For Ni (Pm-3m), the volume per atom is sought that gives a pressure of 12 GPa, with a tolerance of 1 GPa. All runs use BLYP in VASP 6.6.1. The available settings are limited to 12.2, 12.73, 13.791 and 14.852 Å³, and each run uses one of these.

At 14.852 Å³ the first result is -10 GPa. At this stage the result is too low, and a smaller volume means a higher pressure. Setting 12.73 Å³ is therefore run next. It gives 5 GPa. Drawing a straight line through the two latest results puts the target near 11.74 Å³, so the next run is at 12.2 Å³. It gives 12 GPa. With this result inside the tolerance, the search is concluded.

All calculations performed are summarised in the following table, in chronological order.

```
volume per atom (Å³)  pressure (GPa)
14.852                           -10
12.73                              5
12.2                              12
```